The aim is to find the strain along [010] under uniaxial stress at which VPt (Pmma) has a density of 14.55 g/cm³, to within 0.01 g/cm³. Calculations were carried out with r2SCAN+SOC in the unnamed plane-wave code. The available settings are limited to -1.6, -0.8, 0, +0.8 and +1.6 %.

The first run, at 0 %, gives 14.61 g/cm³.

The result up to this point is too high. Given that stretching a crystal usually lowers its density, the setting +0.8 % is taken next, and it gives 14.55 g/cm³.

The result is within the tolerance, so no further runs are needed. The search required two runs in total.